The question is at which thickness of a film with (110) faces the band gap of MgSe (zinc blende) comes to 3.455 eV, within 0.020 eV. It is settled by r2SCAN calculations run in GPAW 26.7.0. Calculations are available at 4.2, 8.4, 12.6 and 16.8 Å and at no other settings.

First run at 16.8 Å gives 3.370 eV. First run at an end of the range: too low. Remaining settings all lie on one side, and 8.4 Å is next, with 3.444 eV. The search ends with this run, as the result lies within the tolerance.